The question is simple to state: what pressure gives HgSnPb2 (Cm) a volume per atom of 25.84 Å³, to within 0.10 Å³? Calculations with r2SCAN in the unnamed code provide the answer. I can only run the calculation at the following settings: 0, 1.5, 3, 4.5 and 6 GPa.

I begin at 0 GPa, which gives 28.68 Å³. My result is too high at this point. Since pressure lowers the volume per atom, the next setting should be 1.5 GPa. It gives 27.78 Å³. Fitting a straight line through the two latest runs, I estimate 4.7 GPa. At 4.5 GPa, the closest setting available, the value is 26.37 Å³. The linear estimate from the last two runs puts the target at about 5.6 GPa. The nearest setting I can use is 6 GPa, and there I get 25.80 Å³. With this I have reached 25.84 Å³ within the tolerance, after four runs in all.